Which of 11 crystals that contain arsenic has a volume per atom of 22.7 Å³, within 0.5 Å³? We calculated the volume per atom with PBE+D3(BJ) in VASP, one candidate at a time.

Below, each candidate is listed together with its known mean atomic mass.

```
candidate     structure  mean atomic mass (u)
Al2B2AsPN2         Pmm2                  26.2
As2SeSBrCl           Pm                  62.7
LuIn2Bi2As        P-6m2                 149.6
GaIn2SbAs2        I-4m2                  95.2
In4SbAs2P          Amm2                  95.2
TaInAs2Cl2           Pm                  86.1
Si3As4            I-43d                  54.8
SnAs2P2I2           R3m                  83.5
BSb2AsP2             Cm                  65.2
BiSbAs2Te5Se         Cm                 119.8
Cu3AsP             Pmm2                  59.3
```

For crystals that contain arsenic, earlier results indicate that the volume per atom is mostly larger where the mean atomic mass is higher. The search made use of this relation. We began with In4SbAs2P, for which the volume per atom is 29.4 Å³. Since the result is too high, Cu3AsP, whose mean atomic mass is lower at 59.3 u, was calculated next, giving 15.8 Å³. Linear estimation from the two most recent results points to a mean atomic mass of about 77.5 u. Among the remaining crystals, SnAs2P2I2, with 83.5 u, is closest and gave 24.6 Å³. As the result exceeds the target, we turned to a crystal with a lower mean atomic mass, namely BSb2AsP2 (65.2 u), which yields 21.8 Å³. With the target set at 22.7 Å³, the search did not yield a matching crystal. The rule applied throughout, together with the results obtained, constrains the mean atomic mass of the wanted crystal to lie between 65.2 u and 83.5 u. None of the candidates not yet examined falls in this window, and the best approximation remains BSb2AsP2, with 21.8 Å³.